**Adjusting the band gap of Al3Ga2InN6 (P3m1) by varying the strain along [0001] under uniaxial stress**

Which strain along [0001] under uniaxial stress brings the band gap of Al3Ga2InN6 (P3m1) to 3.305 eV, within 0.010 eV, was established by successive PBE0@PBE calculations with GPAW. The underlying structures are those obtained from an earlier relaxation with PBEsol. Calculations are available only at -3, -2, -1 and 0 %, so the search is confined to these settings.

At 0 %, the initial run yields 3.041 eV.
With the first run placed at one end of the range of settings and its result too low, the remaining candidates all lay on one side, and the following run, at -1 %, gave 3.139 eV.
From the last two runs, a linear estimate puts the target at roughly -2.7 %. The closest setting that can be used is -3 %, where the value is 3.311 eV.
This is close enough to the target of 3.305 eV, and the search ended after three runs.

The following table gathers all of the runs described above, arranged in the order in which they were made.

```
strain (%)	band gap (eV)
0	3.041
-1	3.139
-3	3.311
```